The strain along [001] under uniaxial stress that gives WMo5N6 (C2/m) a chosen density

The task is to find the strain along [001] under uniaxial stress that brings the density of WMo5N6 (C2/m) to 10.38 g/cm³, within 0.01 g/cm³. Each run uses PBEsol in VASP. Only the settings 0, +1, +2 and +3 % are available for this search.

Starting at 0 %, the calculation gives 10.53 g/cm³. So far the result is too high, and stretching a crystal usually lowers its density. The next run therefore uses +1 % and yields 10.48 g/cm³. A linear estimate from the last two runs puts the target near +3.0 %. The run at +3 %, the closest setting available, gives 10.38 g/cm³. This lies within the tolerance, so the search stops here.